# Determination of the biaxial strain in the (001) plane yielding a specified mean nearest-neighbour distance for GaIn2As2P (Cm)

The question is at which biaxial strain in the (001) plane the mean nearest-neighbour distance of GaIn2As2P (Cm) comes to 2.448 Å, within 0.002 Å. It was answered by calculations with PBEsol using VASP 6.6.1. No settings other than -2, -1, 0, +1 and +2 % can be used in the calculations.

The search was begun at −2 %, where 2.438 Å was obtained.

Because stretching a crystal usually moves its atoms apart, a value that is too low indicates on which side the next setting should lie. Accordingly, 0 % was tried, with a result of 2.457 Å.

A straight line through the last two runs reaches the target at about −0.9 %. The nearest available setting, −1 %, gave 2.448 Å.

At −1 %, the result of 2.448 Å satisfies the target of 2.448 Å, so that three runs sufficed.